Which crystal, of 11 crystals that contain arsenic, reaches an effective electron mass of 0.298 mₑ, within 0.020 mₑ? Candidates are calculated singly with PBEsol in VASP. From earlier calculations, the minimum direct gap is known for every candidate:

| candidate | structure | minimum direct gap (eV) |
|---|---|---|
| Ca6As2Br3Cl3 | Pmmm | 1.52 |
| Al3GaSbAs3 | R3m | 0.15 |
| Al8SbAs6P | Pmm2 | 0.87 |
| Al4AsP3 | Amm2 | 1.31 |
| Al2In2AsP3 | Amm2 | 1.22 |
| Al5In3Sb4As2P2 | Cm | 0.45 |
| NaAsF4 | Cmmm | 3.31 |
| K2TaAsO6 | Fm-3m | 1.99 |
| AlB2As2P | P3m1 | 1.55 |
| Ba2LaAsO6 | Fm-3m | 3.77 |
| Ga7As3P4 | R3m | 0.93 |

In earlier results for crystals that contain arsenic, minimum direct gap and effective electron mass mostly rise together. A candidate with a larger minimum direct gap is therefore expected to have a larger effective electron mass.

First: NaAsF4. Result: 1.099 mₑ.

That is too high, so the next candidate has a smaller minimum direct gap: Al3GaSbAs3, at 0.15 eV. It gives 0.094 mₑ.

Linear estimate: a minimum direct gap of about 0.79 eV. Nearest remaining candidate: Al8SbAs6P, at 0.87 eV. Result: 0.232 mₑ.

The last two results, joined by a straight line, reach the target at a minimum direct gap of about 1.21 eV. Of those left, Al2In2AsP3 (1.22 eV) is closest. It gives 0.315 mₑ.

This crystal meets the target of 0.298 mₑ, and the search ends after four runs.